Tuning the volume per atom of HfTa2Si6 (C222) through the biaxial strain in the (010) plane

The volume per atom of HfTa2Si6 (C222) should come to 15.199 Å³, within 0.040 Å³. I searched for the biaxial strain in the (010) plane that does this, using PBE in VASP 6.6.1. We can only run it at 0, +0.8, +1.6 and +2.4 %.

I started at 0 %. That gave 15.124 Å³. So far the value is too low. Since stretching a crystal usually gives it more volume, the next setting should be +0.8 %. It gives 15.325 Å³. The search ends without a match. The target of 15.199 Å³ lies between the results for 0 % and +0.8 %, which are neighbouring settings. Both miss the tolerance. 0 % comes closest, with 15.124 Å³. A line between the two points gives about +0.30 %.